Among crystals of three elements, one with the right Debye temperature

Among 11 crystals of three elements, we look for one whose Debye temperature is 779.5 K, give or take 20.0 K, using r2SCAN in the unnamed plane-wave code to calculate one candidate after another.

For each candidate, the table below gives its mean atomic mass, which is known beforehand.

| candidate | mean atomic mass (u) |
|---|---|
| TiCuAg (P3m1) | 73.1 |
| Cd6Se5S (R3) | 91.8 |
| GaPd5P (P4/mmm) | 90.4 |
| BaHfS3 (cubic perovskite) | 82.4 |
| AlCuRh2 (Pmm2) | 74.1 |
| Hg2TeS (P-4m2) | 140.2 |
| Fe6Ge2B (P-62m) | 54.6 |
| FeCu3Se4 (P-43m) | 70.3 |
| AlInAs2 (P-4m2) | 72.9 |
| TiAl2O5 (Cmcm) | 22.7 |
| Y2InN3 (P-3m1) | 55.8 |

The search is guided by earlier results for crystals of three elements, in which a higher mean atomic mass usually came with a lower Debye temperature.

For Cd6Se5S, the first candidate, the result is 184.8 K.

The result is too low. Aiming higher, we pick a candidate with a lower mean atomic mass, namely TiAl2O5 with 22.7 u, and obtain 813.3 K.

The value is above the target, so the next choice is Fe6Ge2B, with a higher mean atomic mass of 54.6 u, and it gives 481.5 K.

After three runs, the search stops here. The pattern in the data, together with the rule behind the search, places the wanted mean atomic mass somewhere between 22.7 u and 54.6 u. None of the remaining candidates lies in that interval, and the best result so far is 813.3 K, for TiAl2O5.